For MgSiO3 (C2/m) we search for the biaxial strain in the (001) plane that gives a density of 3.17 g/cm³ within 0.01 g/cm³. Each run is a PBEsol calculation in VASP 6.6.1. Runs are possible only at 0, +1.5, +3 and +4.5 %.

Our first setting is 0 %. It gives 3.33 g/cm³. The value so far is too high. Since stretching a crystal usually lowers its density, the next setting to try is +1.5 %, which gives 3.24 g/cm³. From the last two runs, a straight line predicts the target at roughly +2.7 %. The nearest setting on offer is +3 %. It yields 3.17 g/cm³. The result lies within the tolerance, and we stop the search at this point.